We want to find, among 13 crystals of space group Pmmm that contain platinum, a crystal whose maximum zone-centre phonon frequency without LO shift is 334 cm⁻¹, allowing 6 cm⁻¹. The maximum zone-centre phonon frequency without LO shift is calculated for one candidate after another with PBEsol in VASP.

We already know the mean atomic mass of all candidates, as follows.

```
candidate  mean atomic mass (u)
Mn2PdPt                  102.84
TiAlCoPt                  82.22
AlCuAgPt                  98.37
AlCo2Pt                   84.98
Co2PdPt                  104.84
FeNi2Pt                   92.08
FeCoPt2                  126.23
TiPtSi2                   74.78
Ag3Pt                    129.67
Fe2NiPt                   91.37
FePdPt2                  138.11
CoPdPtRu                 115.38
Fe2PdPt                  103.30
```

Among crystals of space group Pmmm that contain platinum, a higher mean atomic mass has mostly gone with a lower maximum zone-centre phonon frequency without LO shift in earlier results. We use this to decide which candidate to try.

First we calculate FePdPt2 and obtain 218 cm⁻¹.

We are below the target, so we move to a lower mean atomic mass and take AlCuAgPt (98.37 u). The result is 256 cm⁻¹.

That is too low, so we turn to a crystal with a lower mean atomic mass: TiPtSi2, whose mean atomic mass is 74.78 u. It gives 367 cm⁻¹.

The straight line through the two most recent results meets the target at a mean atomic mass near 81.79 u. So TiAlCoPt is next, at 82.22 u, and it gives 372 cm⁻¹.

With TiAlCoPt, the value went the wrong way despite the rule of thumb. Evidently the mean atomic mass is not the only factor, and the search goes on. We are above the target, so we move to a higher mean atomic mass and take FeNi2Pt (92.08 u). The result is 253 cm⁻¹.

If we draw a straight line through the last two results, the target falls at a mean atomic mass of roughly 85.37 u. The closest candidate left is AlCo2Pt, at 84.98 u, which yields 331 cm⁻¹.

At 331 cm⁻¹, AlCo2Pt lies within the tolerance, so the search ends after six runs.